We look for the strain along [001] under uniaxial stress that gives Pt2Si (I4/mmm) a Fermi velocity of 10.73 ×10⁵ m/s, within 0.01 ×10⁵ m/s. Each run is a PBE calculation in FLEUR. Runs were possible at a fixed set of settings only. These were 0, +0.5, +1 and +1.5 %.

The search begins at 0 %, with a result of 10.42 ×10⁵ m/s.

A value that is too low at an end of the range leaves just one direction to go. So the search moves to +1 %. This run gives 10.71 ×10⁵ m/s.

We keep going the same way, to +1.5 %. That gives 10.78 ×10⁵ m/s.

The best the search can offer is +1 %, with 10.71 ×10⁵ m/s. It is not within the tolerance. The target of 10.73 ×10⁵ m/s lies between the results for the neighbouring settings +1 % and +1.5 %. On a straight line between those results, it would be reached at about +1.14 %.